Selection of crystals of space group Pmm2 with a given maximum zone-centre phonon frequency without LO shift

We search 10 crystals of space group Pmm2 for a maximum zone-centre phonon frequency without LO shift of 139 cm⁻¹, within 20 cm⁻¹, calculating one candidate at a time with PET-MAD-S 1.6 in UPET. The known mean atomic mass of the candidates is as follows.

| candidate | mean atomic mass (u) |
|---|---|
| Ag2AuPd | 130 |
| BaLaAl2Ge2 | 79 |
| BaCaPd2Si2 | 74 |
| TiWC2 | 64 |
| ZrTi2NbSi4 | 49 |
| Ti3Nb3Ga2 | 70 |
| ZrWC2 | 75 |
| HfTi2MoN4 | 53 |
| In3Au | 135 |
| TaVN2 | 65 |

For crystals of space group Pmm2, earlier results indicate that the maximum zone-centre phonon frequency without LO shift is mostly lower where the mean atomic mass is higher. The choice of candidates follows this.

1. Starting with BaLaAl2Ge2, the result is 361 cm⁻¹.
2. This lies above the target. With its higher mean atomic mass of 130 u, Ag2AuPd is calculated next and gives 173 cm⁻¹.
3. Being above the target, this calls for a higher mean atomic mass. In3Au, at 135 u, gives 131 cm⁻¹.

With a result inside the tolerance, this is the crystal sought, found after three runs.